Among 11 crystals of space group P4mm that contain tungsten, I looked for one with a density of 10.85 g/cm³ (within 0.20 g/cm³), calculating candidates one by one with r2SCAN in VASP.

The mean atomic mass is already known for all candidates:

```
candidate,mean atomic mass (u)
TiCu2W,90
WTeO6,51
WSO6,39
WMoP2O10,36
WMoSi3Ge,73
WMoSe6,94
Ta2NbRu4W,130
AlCoCuW,83
WSeO6,45
WMoSi2Ge2,80
WMoO6,47
```

The choice of the next candidate is guided by earlier results for crystals of space group P4mm that contain tungsten, in which a higher mean atomic mass mostly coincided with a higher density. The first candidate is WMoP2O10, with a calculated density of 5.19 g/cm³. Too low, so TiCu2W was next, as its mean atomic mass of 90 u is higher. The result was 10.69 g/cm³. The target is met by TiCu2W, with 10.69 g/cm³. In total, two runs were needed.